# Strain along [0001] under uniaxial stress needed to reach a target volume per atom in ScAl2InN4 (P3m1)

Using PBEsol in VASP, we determine at which strain along [0001] under uniaxial stress the volume per atom of ScAl2InN4 (P3m1) comes to 12.565 Å³, within 0.007 Å³. For this question, results exist at -3, -2, -1 and 0 % only.

At 0 %, the starting point, the result is 12.614 Å³. The value so far is too high. Since stretching a crystal usually gives it more volume, the next setting to try is -2 %, which gives 12.515 Å³. From the last two runs, a linear estimate places the target at roughly -1.0 %. The next run is at -1 %, the closest available setting, and yields 12.562 Å³. This is within the tolerance, so the search ends here.